Crystals that contain hafnium: picking a crystal by its formation energy

Which of 11 crystals that contain hafnium has a formation energy of −0.4902 eV/atom, within 0.0900 eV/atom? You calculate the formation energy for one candidate at a time with PBEsol in VASP. The table below lists the volume per atom of each candidate, taken from earlier calculations.

```
candidate           volume per atom (Å³)
Hf3Cu (Cu3Au type)                  18.6
Mg4HfSnO8 (P2/m)                    11.2
Hf2MoGeO8 (Pmm2)                    10.3
HfTaNiSi2 (I-4m2)                   15.5
Hf8Si7Ge (C2/m)                     17.2
Zr2HfTiSe8 (I-42m)                  23.0
Zr2Hf2CN3 (P3m1)                    11.8
Hf2TiN2O (I4/mmm)                   10.8
HfTiNbN3 (I4mm)                     10.5
Hf3NbN4 (Pm-3m)                     11.1
ZrHfSn2O8 (P2)                      12.0
```

We pick candidates with a simple rule that holds for crystals that contain hafnium: a larger volume per atom usually comes with a higher formation energy. HfTiNbN3 comes first, with a formation energy of −1.7137 eV/atom. The result lies below the target. You move to a larger volume per atom and pick HfTaNiSi2 (15.5 Å³), which yields −0.4212 eV/atom. The value is close enough to −0.4902 eV/atom, so this crystal is the answer.